Calculations in the unnamed code with PBEsol are used here. They should find the biaxial strain in the plane normal to [001] at which CsSnI3 (cubic perovskite) reaches a volume per atom of 43.7 Å³, within 0.1 Å³. For this search, the available settings are -3, -2.4, -1.8, -1.2, -0.6 and 0 %. Values in between cannot be calculated.

The first run, at 0 %, gives 46.1 Å³. Here the result is too high. It is known that stretching a crystal usually gives it more volume. Following this, we try -1.2 %. It yields 45.1 Å³.

Next comes a linear estimate. The last two runs point to about -2.88 %. At -3 %, the closest setting, the result is 43.7 Å³. This is within the tolerance. The search ends.